Using PET-MAD-S 1.6 in UPET, we search for the share of Sc replaced by In that brings the formation energy of YSc2N3 (Cmcm) to −1.29 eV/atom, accepting any result within 0.07 eV/atom. The setup allows runs at 0, 25, 50, 75 and 100 % only, and nothing in between.

A first run at 0 % yields −2.00 eV/atom.

The first run already used the setting at the end of the range, and its value came out too low. Only settings on one side remain, so the next run used 50 %, which gave −1.32 eV/atom. The value is within the tolerance, and we stopped the search at this point, after two runs in total.